The question is which biaxial strain in the (11-20) plane brings the minimum direct gap of Ge3TeSeS (P3m1) to 0.48 eV, within 0.01 eV. Calculations with PBE in Quantum ESPRESSO 7.5 answer it. Runs are possible only at -2.25, -1.5, -0.75 and 0 %.

The first run, at 0 %, gives 0.60 eV. The first setting lay at the edge of the range. The resulting value was too high. The search could only continue in one direction. It continued with -0.75 %. The value there is 0.56 eV. Fitting a straight line to the last two points puts the target at about -2.25 %. The run at -2.25 %, the nearest option, gives 0.47 eV. The value falls inside the tolerance. The search took three runs in all.

All runs appear below in the order in which they were made.

| strain (%) | minimum direct gap (eV) |
|---|---|
| 0 | 0.60 |
| -0.75 | 0.56 |
| -2.25 | 0.47 |